### Searching crystals that contain oxygen for a wanted density

Which of these 11 crystals that contain oxygen has a density of 2.295 g/cm³, within 0.200 g/cm³? The density is calculated with r2SCAN+SOC in the unnamed code, one candidate at a time.

The mean atomic mass is already known for every candidate and is listed below.

```
candidate         structure  mean atomic mass (u)
K3VO4                 I-42m                  29.0
HfPbO3     cubic perovskite                  86.7
MoO3              ReO3 type                  36.0
MoSnO5               Pmc2_1                  42.1
Ba3ZnN2O             P4/mmm                  74.5
W18O49                 P2/m                  61.1
LiBiO2                 R-3m                  62.0
Ba2IrO4              I4/mmm                  75.8
BaNaNb2O6            P4/mmm                  44.2
GaCuO2                 R-3m                  41.3
Cd3HgO4               Pm-3m                  75.2
```

In earlier results for crystals that contain oxygen, the ones with a higher mean atomic mass have mostly had a higher density too. We use this to pick the next candidate.

Starting with GaCuO2, we get 6.303 g/cm³.

The result is above the target, so the next candidate should have a lower mean atomic mass. K3VO4, with 29.0 u, comes out at 2.398 g/cm³.

That fits, so the search stops with this crystal.